We look among 9 crystals that contain germanium for one with a Debye temperature of 771.38 K, within 20.00 K. Each candidate is calculated separately with SevenNet-0 in SevenNet. Previous calculations have already given the mean nearest-neighbour distance of all candidates, summarised below.

```
candidate     structure  mean nearest-neighbour distance (Å)
Si2GeSnO8          P2/m                                1.840
GeSnCO              R3m                                2.096
MgGeN2             R-3m                                2.111
CoPtSiGe             Pm                                2.345
ThRu2Ge2         I4/mmm                                2.631
Fe2SiGe            P2_1                                2.332
HfSiGePbO8          P-1                                1.884
NbW4MoSi8Ge4       Amm2                                2.631
Sc2Ge2Te5            Cm                                2.842
```

In earlier work on crystals that contain germanium, crystals with a larger mean nearest-neighbour distance mostly had a lower Debye temperature. We rely on this trend, within crystals that contain germanium, to pick the next candidate.

We start with HfSiGePbO8 and obtain 510.97 K. As the value falls short of the target, the next candidate is chosen with a smaller mean nearest-neighbour distance. This is Si2GeSnO8 (1.840 Å), which yields 776.71 K. That makes it the crystal we set out to find.